## Searching among crystals that contain sulfur for a chosen minimum direct gap

Which of 8 crystals that contain sulfur has a minimum direct gap of 1.6 eV, within 0.1 eV? We answer this by calculating candidates one by one with LDA in Elk. The crystal structures had been relaxed beforehand with r2SCAN+rVV10. For each candidate, the mean atomic mass is known in advance, as listed here.

\begin{tabular}{lrr}
\hline
candidate & structure & mean atomic mass (u) \\
\hline
Pb2SeS & P4/nmm & 131.36 \\
SnS2 & CdI2 type & 60.94 \\
SiS2 & CdI2 type & 30.74 \\
W2Mo2Se7S & P3m1 & 95.37 \\
HfS2 & CdI2 type & 80.87 \\
CS2 & rutile & 25.38 \\
GaS & R-3m & 50.89 \\
MgS & Cmcm & 28.18 \\
\hline
\end{tabular}

Earlier results for crystals that contain sulfur show that those with a higher mean atomic mass mostly have a smaller minimum direct gap. This guides the choice of the next candidate.

We begin with Pb2SeS, which gives 0.2 eV. The value lies below the target, so the next candidate should have a lower mean atomic mass. We choose HfS2 (80.87 u) and obtain 1.7 eV. The result agrees with 1.6 eV within the tolerance, so this is the crystal that was sought.